For AlN (wurtzite), the aim was to find the biaxial strain in the (11-20) plane at which the isotopically pure lattice thermal conductivity at 300 K reaches 341 W/(m K), to within 2 W/(m K). The calculations were made with PET-OMAD-S in UPET. As it stands, we can compute results at -2.25, -1.5, -0.75 and 0 % and at no other settings.

The first run, at 0 %, gave 309 W/(m K). -0.75 % was tried next, because the first run, made at the end of the range of settings, gave a value that was too low and left candidates on one side only. It gave 327 W/(m K). Drawing a straight line through the last two results, one arrives at about -1.33 %. The closest setting available is -1.5 %, and it gave 337 W/(m K). The last step went the right way but not far enough, so I went further, to -2.25 %. It gave 342 W/(m K). With this result the target is met within the tolerance, after four runs. Between the runs, exactly 341 W/(m K) would lie at about -2.100 %, by interpolation.